Question for this entry: at which biaxial strain in the (10-10) plane does the strain normal to the plane of RbLaS2 (R-3m) come to −1.521 % (within 0.200 %)? I answer it with r2SCAN runs in the unnamed plane-wave code. For this, I am restricted to runs at -2.4, -1.2, +1.2 and +2.4 %.

The first run, at −2.4 %, gives 1.606 %. The current value is too high, and a crystal that is stretched in a plane usually gets thinner across it. That points me to +1.2 %, which came out at −0.757 %. The last two runs, joined by a straight line, point to about +2.4 %. The closest I can take is +2.4 %, which gives −1.494 %. That matches −1.521 % within tolerance. Done.